Screening of crystals of three elements for a chosen value of the volume per atom

I ask which of 16 crystals of three elements has a volume per atom of 34.25 Å³, within 1.00 Å³, and calculate the volume per atom one candidate at a time with TPSS in VASP. The following table lists the mean atomic mass of all candidates, which is known beforehand.

```
candidate  structure  mean atomic mass (u)
RbAgO         I4/mmm                 69.78
Lu2InN3        P-3m1                 84.46
AlGaO3          C2/m                 28.94
TiMoC           P3m1                 51.94
Mg3SeS2       I4/mmm                 36.00
NbAlC2        P4/mmm                 35.98
InAg2Au         P3m1                131.88
TaMoN2          Pmm2                 76.23
SiCO4           Imm2                 17.35
Hg3Te2Se        Imm2                155.99
Zr3Hf2O10       R-3m                 52.71
Zr3HfO8        I-42m                 48.35
ZrWN2            P-6                 75.77
BaMg2Bi2       P-3m1                120.78
GaInN2        P4/mmm                 53.14
Hf2SN2         P-3m1                 83.41
```

I guide the selection by a trend seen in earlier results for crystals of three elements: a higher mean atomic mass mostly comes with a larger volume per atom.

For the first candidate, Zr3HfO8, the calculation gives 11.27 Å³. With the result below the target, I move to InAg2Au, whose mean atomic mass of 131.88 u is higher. The calculation gives 18.58 Å³. The result falls short of the target. I therefore choose Hg3Te2Se, whose mean atomic mass is higher at 155.99 u, and obtain 34.61 Å³. This crystal matches the target of 34.25 Å³ within the tolerance, so it is the one I was looking for. The search took three runs.